We want the pressure that brings the mean nearest-neighbour distance of InPS4 (I-4) to 2.1213 Å, allowing 0.0008 Å either way. Calculations with PBE in VASP settle this. The workflow supports runs at 0, 1, 2, 3 and 4 GPa and at no other settings.

We start at 3 GPa, which gives 2.1231 Å.

With the value too high at this point, the physics helps: pressure usually brings the atoms closer together. Following that, the next setting is 4 GPa, which gave 2.1192 Å. Between 3 GPa and 4 GPa the result crosses the target of 2.1213 Å, but there is no setting between them to try, and neither result is within the tolerance. The best we have is 3 GPa, at 2.1231 Å. A linear estimate puts the crossing near 3.5 GPa.